How the biaxial strain in the (0001) plane changes the volume per atom of Zn4SeS3 (P3m1)

Which biaxial strain in the (0001) plane gives Zn4SeS3 (P3m1) a volume per atom of 20.088 Å³? We accept any result within 0.030 Å³. To find out, we run PBEsol calculations in VASP. Keep in mind that only a few settings are available. They are 0, +0.5, +1 and +1.5 %.

The first run is at 0 %. It gives 20.008 Å³.
The current value is too low. Here the physics helps, since stretching a crystal usually gives it more volume. The next setting is therefore +1 %. It gives 20.284 Å³.
A linear estimate from the last two runs points to about +0.29 %. We cannot use that exact value. The closest setting is +0.5 %, and it gives 20.146 Å³.
The settings 0 % and +0.5 % are neighbours. The target of 20.088 Å³ lies between their results. Neither result is within the tolerance, though. The closer one is +0.5 %, with 20.146 Å³. A straight line between the two results reaches the target at about +0.29 %.